Target: a minimum direct gap of 5.4 eV, within 0.2 eV, among 11 crystals of space group R3m that contain nitrogen. Candidates are computed in turn with HSE06@PBE in GPAW. Structures come from an earlier relaxation with PBEsol.

Already known for all candidates is the mean atomic mass:

```
candidate	mean atomic mass (u)
Ge2SnN4	45.7
AgCNO	37.5
SrPbNF	82.0
GeSn2N4	52.3
KCNO	20.3
MgSiN2	20.1
BaSrIN	91.5
SiGe4SnN8	39.2
AlBAsN	31.7
LiCNO	12.2
AlBN2	16.5
```

The choice is guided by earlier results for crystals of space group R3m that contain nitrogen: a higher mean atomic mass has mostly come with a smaller minimum direct gap.

MgSiN2 comes first. Its minimum direct gap is 3.0 eV.

The result is too low. Next comes LiCNO, whose mean atomic mass is lower (12.2 u). It gives 6.4 eV.

Linear estimate: a mean atomic mass of about 14.5 u. Nearest remaining candidate AlBN2 (16.5 u), result 5.4 eV.

This is the crystal that was wanted, and the search ends.